**Screening of crystals of three elements for a set bulk modulus**

The aim is to find, among 14 crystals of three elements, one with a bulk modulus of 44 GPa, within 8 GPa. Candidates are calculated one at a time with PET-OMat-S in UPET.

Each candidate's volume per atom, known from earlier calculations, is given in the following table.

| candidate | volume per atom (Å³) |
|---|---|
| BaSc2Zr (P-6m2) | 29.32 |
| CaPd4O8 (R-3m) | 14.53 |
| Mn3HgTe4 (P-3m1) | 26.88 |
| TaFeO4 (Cmcm) | 13.47 |
| FeCo6Pd (Pmm2) | 11.40 |
| Ru4SbP (P4mm) | 15.53 |
| RbCaF3 (cubic perovskite) | 18.42 |
| Co4NiSi10 (Immm) | 12.84 |
| Sc3AlN4 (R-3m) | 10.76 |
| Ta2NbC3 (I4/mmm) | 11.30 |
| HfTaGa4 (Pmmm) | 17.30 |
| Hf3CN2 (Immm) | 11.97 |
| Al3Ni4Ge (Im-3m) | 12.11 |
| Mg3BN3 (P4/mmm) | 10.91 |

Among crystals of three elements, a larger volume per atom has mostly gone with a lower bulk modulus in earlier results. The search uses this as a guide.

Starting with Ta2NbC3, the bulk modulus comes out as 304 GPa. Mn3HgTe4 follows, as its volume per atom of 26.88 Å³ is larger and the last result was too high. The result is 14 GPa. Since the result is too low, RbCaF3 is chosen for its smaller volume per atom (18.42 Å³). It gives 48 GPa. This matches the target of 44 GPa within the tolerance, and after three runs the crystal sought has been found.